Screening films with (010) faces that contain fluorine for a target surface energy

Which of these 9 films with (010) faces that contain fluorine has a surface energy of 0.331 J/m², within 0.007 J/m²? The surface energy is calculated with PBE in GPAW, one candidate at a time.

Here are the candidates together with their mean nearest-neighbour distance, as found in earlier calculations.

| candidate | crystal structure | film | mean nearest-neighbour distance (Å) |
|---|---|---|---|
| PtF4(010) | Fdd2 | 9.6 Å | 1.9020 |
| BaF2(010) | Pnma | 4.1 Å | 2.5706 |
| CaF2(010) | Pnma | 5.5 Å | 2.2223 |
| CoNiF4(010) | Cmmm | 6.7 Å | 1.9980 |
| SrMgF4(010) | Cmc2_1 | 22.1 Å | 2.0718 |
| CaMgF4(010) | Cmmm | 10.7 Å | 2.0729 |
| Cs4NF(010) | C2/m | 9.0 Å | 2.7672 |
| Al4As3F3(010) | Cm | 7.9 Å | 2.0646 |
| YF3(010) | Pnma | 6.9 Å | 2.2203 |

Among films with (010) faces that contain fluorine, a larger mean nearest-neighbour distance has mostly gone with a lower surface energy in earlier results. That is a useful guide for picking the next candidate. Starting with PtF4(010), the calculation gives 0.822 J/m². Since the result is above the target, a crystal with a larger mean nearest-neighbour distance comes next. BaF2(010), at 2.5706 Å, gives 0.330 J/m². This is the crystal that was being looked for, so the search ends here.